**Finding the biaxial strain in the (0001) plane that gives BN (P6_3/mmc) a chosen density**

Calculations with LDA in Quantum ESPRESSO are used to find the biaxial strain in the (0001) plane at which the density of BN (P6_3/mmc) comes to 2.389 g/cm³, within 0.008 g/cm³. Only the settings -1.5, -0.75, 0, +0.75 and +1.5 % are available for runs.

The first run, at +0.75 %, gives 2.316 g/cm³.
It is known that stretching a crystal usually lowers its density. As the value obtained so far is too low, the search moves to -0.75 %, and the result there is 2.391 g/cm³.
This is within the tolerance of the target, so the search ends after two runs.
An interpolation between the runs places the exact value of 2.389 g/cm³ at about -0.710 %.